Which of 10 crystals that contain gallium has a minimum direct gap of 1.66 eV, within 0.20 eV? We calculate minimum direct gap for one candidate at a time, at the LDA level with CP2K 2026.2. Geometry relaxation had been carried out with PBE before these calculations.

Known values of mean atomic mass for all candidates are given in the following table.

```
candidate,structure,mean atomic mass (u)
GaInO3,Cm,47
LaGaO3,Pnma,51
Al3GaO6,R3,25
Al4Ga3As7,R3m,60
GaIn3P4,Cm,67
Sc4AlGaN6,C2/m,30
LaYGa2O6,R32,46
AlGa2P3,Imm2,43
Ga2O3,R-3c,37
Sc2AlGaO6,R3,28
```

Within crystals that contain gallium, previous results link a higher mean atomic mass mostly to a smaller minimum direct gap. The next candidate is chosen with this in mind.

For GaInO3, the first candidate, the calculated minimum direct gap is 0.99 eV.

A lower mean atomic mass is needed, and AlGa2P3 (43 u) is calculated next, returning 1.73 eV.

Since this agrees with the target of 1.66 eV, the search ends with this crystal.